Calculations with AM05 in SIESTA 5.4.2 were used to find the biaxial strain in the (001) plane at which the volume per atom of MgZnO2 (Pmn2_1) is 11.936 Å³, within 0.008 Å³. Only -0.8, 0, +0.8 and +1.6 % can be run, and nothing in between.

First run, at 0 %: 12.007 Å³. The value so far is too high. Since stretching a crystal usually gives it more volume, the next setting to try is -0.8 %, which gives 11.936 Å³. The target was 11.936 Å³, and this result is within the tolerance, which ends the search.